Which biaxial strain in the (110) plane gives SiC (zinc blende) a minimum direct gap of 4.71 eV? We accept results within 0.01 eV. The calculations use CP2K with PBE+D4. The choice is limited to -2.25, -1.5, -0.75 and 0 %. A run at a setting in between is not possible.

At 0 %, the first run gives 4.78 eV. The first run already sat at an end of the range and came out too high. So the search can only move in one direction. We try -1.5 % next. It gives 4.60 eV.

By a straight line through the last two runs, the target lies near -0.58 %. The nearest setting is -0.75 %. It yields 4.70 eV. That is within the tolerance, so the search stops here.